## Determination of the strain along [110] under uniaxial stress at which SrLi4Se2I2 (P4/mmm) attains a specified mean nearest-neighbour distance

A value of the strain along [110] under uniaxial stress is sought for which SrLi4Se2I2 (P4/mmm) has a mean nearest-neighbour distance of 2.681 Å, within 0.001 Å. The mean nearest-neighbour distance is calculated with PBEsol using Quantum ESPRESSO. Runs are limited to the following settings: -2, -1, 0, +1 and +2 %.

At 0 %, a value of 2.677 Å is obtained. So far the value is too low. It is known that stretching a crystal usually moves its atoms apart, and the search is therefore moved to +1 %, where 2.681 Å results. The result agrees with the target, 2.681 Å, to within the tolerance. The search is therefore stopped.